### Finding the strain along [111] under uniaxial stress at which Cu (fcc) reaches a given mean nearest-neighbour distance

We want to find the strain along [111] under uniaxial stress that brings the mean nearest-neighbour distance of Cu (fcc) to 2.4782 Å, with a tolerance of 0.0008 Å, using LDA calculations in GPAW. The setting cannot be varied freely here, because results can be obtained at 0, +0.8, +1.6 and +2.4 % and at no other values.

The first run, at 0 %, gives 2.4946 Å. The first run sat at the very edge of the available settings, and its value came out too high. That leaves only one direction in which to move, so the next run uses +0.8 %. The result is 2.4887 Å. The straight line through the two latest runs meets the target at about +2.22 %. Taking the nearest available setting, +2.4 %, we find 2.4788 Å. Since this is close enough to the target of 2.4782 Å, no further runs are needed.